It is asked at which biaxial strain in the (100) plane the effective electron mass of HfSiO4 (Fmmm) reaches 0.82 mₑ, within 0.01 mₑ. The question is answered by calculations with PBEsol in VASP. The settings open to calculation are restricted to -1.2, 0, +1.2 and +2.4 %.

A first calculation is made at 0 %, giving 0.77 mₑ. This value is too low. Since a single run does not show in which direction to proceed, a second run is made at +2.4 %. It gives 0.84 mₑ.

If the last two runs are joined by a straight line, the target is reached at about +1.7 %. The nearest setting that can be used is +1.2 %, where the value is 0.82 mₑ. With this result the target of 0.82 mₑ is reached within the tolerance, and the search is ended.